The question is which pressure gives YScInN3 (C2/m) a lattice parameter b of 4.7256 Å, to within 0.0060 Å. I answered it with PET-MAD-S 1.6 calculations in UPET. Runs are only available at 0, 4, 8, 12 and 16 GPa.

Starting at 12 GPa: 4.6280 Å. Since pressure usually shortens the lattice parameters and the value so far is too low, 4 GPa is the next setting to try. It gives 4.6888 Å.

A straight line through the last two runs reaches the target at about -0.8 GPa. The nearest available setting is 0 GPa, which gives 4.7229 Å. This is within the tolerance, and the search is done.